Pressure as a handle on the density of ScAuGe (P6_3mc)

Here's a search for the pressure at which ScAuGe (P6_3mc) has a density of 9.559 g/cm³ (tolerance 0.040 g/cm³). All runs are PET-OMat-S, done in UPET 0.3.1. The calculations can only be done at 0, 2.5, 5 and 10 GPa. Any answer has to come from that set.

I started at 2.5 GPa and got 9.378 g/cm³.
The current value is too low, and pressure raises the density. That makes 5 GPa the sensible next step. It gave 9.585 g/cm³.
This one is inside the tolerance, which ends the search.
Interpolated between the runs, the setting for exactly 9.559 g/cm³ is about 4.69 GPa.